Which of 10 crystals with the rock-salt structure has an effective hole mass of 1.16 mₑ, within 0.03 mₑ? To find out, the effective hole mass was calculated for one candidate after another with rSCAN in GPAW. Earlier calculations give the band gap for every candidate, as shown in the following table.

```json
[
  {"candidate": "CsH", "band gap (eV)": 2.6},
  {"candidate": "NaBr", "band gap (eV)": 4.9},
  {"candidate": "AlN", "band gap (eV)": 5.4},
  {"candidate": "RbH", "band gap (eV)": 3.2},
  {"candidate": "BaTe", "band gap (eV)": 1.9},
  {"candidate": "LiCl", "band gap (eV)": 7.2},
  {"candidate": "KH", "band gap (eV)": 3.8},
  {"candidate": "NaCl", "band gap (eV)": 5.9},
  {"candidate": "RbI", "band gap (eV)": 4.4},
  {"candidate": "CsF", "band gap (eV)": 6.1}
]
```

Earlier results for crystals with the rock-salt structure show that those with a larger band gap mostly have a larger effective hole mass, and this was used to guide the choice of candidates.

The first candidate is RbI, and its effective hole mass comes out as 1.20 mₑ. The value is above the target, so the next candidate has a smaller band gap. This is KH (3.8 eV), which gives 1.18 mₑ. This is within the tolerance, so this crystal is the one that was being looked for.